The task is to find a crystal with a density of 7.757 g/cm³, within 0.070 g/cm³. There are 8 crystals that contain tellurium to choose from. We calculate them one by one with AM05 in SIESTA 5.4.2. The mean atomic mass is already known for every candidate. The table lists it.

```
candidate      structure  mean atomic mass (u)
ZnSnPb6Te5Se3       Amm2                   144
Al2GaInTe2Se2         C2                    81
Bi4P4TeS5           P2/m                    89
ScAgTeS             Pmm2                    78
In2TeS2           I4_1md                    84
HgCdTe2             P3m1                   142
Ca2ZnTe3          P6_322                    88
ZnPbTe2              R3m                   132
```

For crystals that contain tellurium, earlier results link mean atomic mass and density. Where the mean atomic mass is higher, the density is mostly higher too. This helps us pick candidates.

We start with Ca2ZnTe3. The result is 4.980 g/cm³.

The value is below the target. Next comes HgCdTe2, whose mean atomic mass is higher at 142 u. The result is 6.723 g/cm³.

This is too low. So we pick a crystal with a higher mean atomic mass: ZnSnPb6Te5Se3, with 144 u. It gives 7.759 g/cm³.

The result is close enough to 7.757 g/cm³, and the search stops here.